### Controlling the volume per atom of MgZn3O4 (Pm) with the strain along [001] under uniaxial stress

Runs with PBEsol in VASP 6.6.1 were used to locate the strain along [001] under uniaxial stress at which the volume per atom of MgZn3O4 (Pm) equals 11.903 Å³ to within 0.005 Å³. We can run the calculations at -1.5, -0.75, 0, +0.75 and +1.5 % and at no other setting.

A first calculation at 0 % returns 11.857 Å³. So far the value is too low. The next setting follows from the fact that stretching a crystal usually gives it more volume, which points to +0.75 %. Its result is 11.881 Å³. A straight line through the last two runs reaches the target at about +1.44 %. The nearest available setting is +1.5 %, which gives 11.904 Å³. That meets the target within the tolerance, and the search ends there.